Calculations with AM05 in Quantum ESPRESSO 7.5 are used to find which of 9 crystals of space group P3m1 that contain sulfur reaches a band gap of 2.440 eV, within 0.100 eV. We go through the candidates one by one.

Before we begin, it helps to see what is known. Earlier calculations give the following formation energies for the candidates.

| candidate | formation energy (eV/atom) |
|---|---|
| Be2Hg2SeS3 | -0.393 |
| TaMoCS | -0.433 |
| Cd2Hg2SeS3 | -0.351 |
| Mg2Hg2SeS3 | -0.689 |
| Zn2Hg2SeS3 | -0.393 |
| MgHgS2 | -0.723 |
| ZnBeS2 | -0.830 |
| MgCdS2 | -0.954 |
| MgZnS2 | -1.022 |

In earlier results for crystals of space group P3m1 that contain sulfur, crystals with a higher formation energy mostly show a smaller band gap. The choice of candidate follows this trend.

1. The first candidate is Mg2Hg2SeS3, which gives 0.492 eV.
2. The result falls short of the target. So we look for a lower formation energy and take MgZnS2, with -1.022 eV/atom. Its result is 2.419 eV.

The result lies within the tolerance, so we have found the crystal we wanted after two runs.